For ZnCdSnO4 (Pmma), we look for the biaxial strain in the (001) plane at which the in-plane stress equals -1.4 GPa within 0.3 GPa. Each run uses PBE in VASP. The calculations cover only the settings -1.6, -0.8, +0.8 and +1.6 %.

A first calculation at +1.6 % returns 2.7 GPa. So far the value is too high. Given that more stretching needs more tensile stress, the search turns to +0.8 %, where the calculation yields 1.4 GPa. Drawing a straight line through the last two results, we expect the target at about -0.92 %. The nearest setting we can use is -0.8 %, which yields -1.4 GPa. The result is close enough to the target of -1.4 GPa, so no further run is needed.